Search over biaxial strain in the (0001) plane for a chosen in-plane stress of Zn8Se3S5 (P3m1)

For Zn8Se3S5 (P3m1), the biaxial strain in the (0001) plane is varied until the in-plane stress reaches 2.68 GPa within 0.30 GPa. Each run is an r2SCAN calculation in VASP. No values are stored for settings other than -2, -1, +1 and +2 %.

The search opens with a run at -2 %, which gives -3.23 GPa. It is known that more stretching needs more tensile stress. With the current value too low, the next setting is -1 %, and it gives -1.58 GPa. A linear estimate from the previous two runs gives about +1.6 %. Next comes +2 %, the nearest available setting, with 2.78 GPa. Since this lies within the tolerance of the target, no further runs are needed.